At which pressure does the Debye temperature of NbC (rock salt) reach 790.1 K, within 0.8 K? We answer this with PBEsol calculations in Quantum ESPRESSO. The settings available for the runs are 0, 2, 4 and 6 GPa, and no others.

We start at 4 GPa and get 796.1 K. Too high so far. To learn which way to move, we add a run at 0 GPa, which gives 784.8 K. From the last two runs, a linear estimate points to 1.9 GPa. Rounding to the nearest available setting, we run at 2 GPa and obtain 790.5 K. The result matches the target within the tolerance, so we stop here.